A search among crystals of space group Imm2 for a wanted value of estimated Vickers hardness

The aim was to find, among 8 crystals of space group Imm2, a crystal whose estimated Vickers hardness is 6.0 GPa to within 0.1 GPa. Each candidate was calculated separately using MACE-MPA-0 in MACE. Earlier calculations provide the formation energy for every candidate, as shown in the following table.

| candidate | formation energy (eV/atom) |
|---|---|
| Ga3AsP2 | -0.4099 |
| Al3AsP2 | -0.5848 |
| B3PN2 | -0.4401 |
| In4BAsP4 | -0.0270 |
| In3SbP2 | -0.1769 |
| Al3In2As4P | -0.3863 |
| Ga3In2As5 | -0.2918 |
| In3AsP2 | -0.2397 |

Earlier results for crystals of space group Imm2 show that those with a higher formation energy mostly have a lower estimated Vickers hardness, and this is used to guide the choice of candidates. For the first candidate, Ga3AsP2, the estimated Vickers hardness comes out as 6.4 GPa. That is too high, so the next candidate should have a higher formation energy: Ga3In2As5, at -0.2918 eV/atom. It gave 3.8 GPa. Draw a straight line through the last two points. It reaches the target at a formation energy of roughly -0.3917 eV/atom. Al3In2As4P, at -0.3863 eV/atom, is the closest match left. It gives 4.5 GPa. After three runs, the search has not found a suitable crystal. The results and the guiding rule place the wanted formation energy between -0.4099 eV/atom and -0.3863 eV/atom, yet no candidate left to try lies in that interval. The nearest value came from Ga3AsP2, with 6.4 GPa.